The task here is to find the pressure that brings the volume per atom of LiCl (rock salt) to 14.5 Å³, with a tolerance of 0.1 Å³. The answer comes from calculations with PET-OMAD-S using UPET 0.3.1. Calculations are available only at the following settings: 0, 2.5, 5 and 7.5 GPa.

A first run at 0 GPa yields 16.2 Å³.

The value so far is too high. Since pressure lowers the volume per atom, the next setting should lie on the side this indicates, so we try 5 GPa. It gives 14.5 Å³. That is close enough to 14.5 Å³, and the search stops after two runs.